**Looking among crystals of space group Cm for a given density**

To find a crystal with a density of 7.2 g/cm³, within 0.2 g/cm³, among 13 crystals of space group Cm, we calculate the density of the candidates one by one, with PBE in VASP. Each candidate's mean atomic mass is known in advance. Here they are.

```
candidate     mean atomic mass (u)
TiNbVO6                      31.97
Bi4Sb4Te3Se3                138.76
Zn5CdO6                      44.61
In2TeS                       97.32
Zr4HfC2N3                    60.94
Sc2SiGeO7                    27.51
Si7GeSn2C2                   44.22
Al2B3P2N3                    19.04
HfSnC2                       80.31
Al3BSb4                      72.35
Ga5In3As8                    80.78
YAl2Ga4InN8                  40.54
CdPb4Te2Se3                 143.33
```

We are guided by earlier results for crystals of space group Cm, in which those with a higher mean atomic mass mostly show a higher density. The search begins with Sc2SiGeO7, whose density turns out to be 3.7 g/cm³. The value falls short, so we go to In2TeS, whose mean atomic mass of 97.32 u is higher. We obtain 5.3 g/cm³. Too low. The next candidate, Bi4Sb4Te3Se3, has a higher mean atomic mass of 138.76 u and gives 7.1 g/cm³. The search is complete after three runs, since this crystal meets the requirement.